## The density of Ta2W2CN (P2/m) as a function of strain along [100] under uniaxial stress, with a search for a target value

At which strain along [100] under uniaxial stress does the density of Ta2W2CN (P2/m) reach 16.084 g/cm³, within 0.005 g/cm³? I answer this with r2SCAN calculations in VASP 6.6.1. I could only run the calculations at -1.5, -0.75, 0, +0.75 and +1.5 %.

My first run is at 0 % and yields 16.108 g/cm³. So far the result is too high, and stretching a crystal usually lowers its density. I therefore tried +0.75 % next and got 16.085 g/cm³. It meets the target of 16.084 g/cm³ within the tolerance, so I made no further runs.